This section determines the biaxial strain in the (110) plane at which the mean nearest-neighbour distance of InSnO4 (I-4m2) reaches 2.0634 Å, within 0.0004 Å, using PBEsol calculations in VASP 6.6.1. Runs can be carried out at -3.6, -2.4, -1.2 and 0 %, and at no other setting.

The first run, at −3.6 %, gives 2.0583 Å. It is known that stretching a crystal usually moves its atoms apart. As the result so far is too low, the search moves to −1.2 %, where the value is 2.0634 Å. The target of 2.0634 Å is thereby met within the tolerance, and the search ends after two runs.